## Finding the crystal among crystals of 5 elements with the wanted band gap

We have 12 crystals of 5 elements and want one whose band gap is 3.18 eV, give or take 0.10 eV. The band gap is calculated with LDA in GPAW, one candidate at a time. Before these calculations, we relaxed all structures with HSE06.

For guidance we have the mean atomic mass of all candidates, as follows:

| candidate | structure | mean atomic mass (u) |
|---|---|---|
| BaSrScBiO6 | R3 | 57 |
| CdAg2SnTe3S | Cm | 108 |
| ZnCuAgSnSe4 | I-4 | 84 |
| ZnBeGeSnP4 | Ama2 | 49 |
| ZnGa2CdCu2S6 | P1 | 53 |
| Ba2Ca2BiPS | I4mm | 90 |
| Na2InH4BrO4 | P4/nmm | 26 |
| Zn4AlGaAg2Se8 | Amm2 | 75 |
| Na2InH4O4F | P4/nmm | 21 |
| Al2B4Sb2As3P | Cm | 50 |
| Li2SeC2SN2 | Pm | 22 |
| Ba4ZrHfTi2O12 | I4/mmm | 55 |

Earlier results for crystals of 5 elements show that those with a higher mean atomic mass mostly have a smaller band gap. We use this to guide the choice. The search opens with Ba4ZrHfTi2O12. Its band gap is 1.80 eV. Too low. Going to a lower mean atomic mass, we tried Na2InH4BrO4 (26 u) and got 3.16 eV. With that, we have found the crystal we wanted, and no further candidates need checking.